Choosing the biaxial strain in the (001) plane to tune the in-plane stress of TiW (Cmmm)

We searched for the biaxial strain in the (001) plane that brings the in-plane stress of TiW (Cmmm) to −2.78 GPa within 0.60 GPa, using revPBE in SIESTA 5.4.2. The possible settings are -2, -1, +1 and +2 %, and no others.

At +1 %, the starting value is 2.87 GPa. So far the result is too high, and more stretching needs more tensile stress. The search therefore moves to −2 %, with −6.88 GPa.

From a straight line through the last two runs, the estimate is −0.7 %. The run at −1 %, nearest to it, gives −3.09 GPa. That matches −2.78 GPa within tolerance, so the search stops here, after three runs.

The full sequence of runs is given below.

| strain (%) | in-plane stress (GPa) |
|---|---|
| 1 | 2.87 |
| −2 | −6.88 |
| −1 | −3.09 |